For BaSrHf2O6 (P4/mmm), the strain along [100] under uniaxial stress is varied until the density reaches 8.064 g/cm³ within 0.006 g/cm³. All runs use PBEsol in VASP. Only the settings -0.8, 0, +0.8 and +1.6 % are supported for runs.

The first run, at 0 %, gives 8.020 g/cm³.

It is known that stretching a crystal usually lowers its density. As the value so far is too low, -0.8 % is the appropriate next setting. It yields 8.060 g/cm³.

This value is close enough to the target, and the search stops here.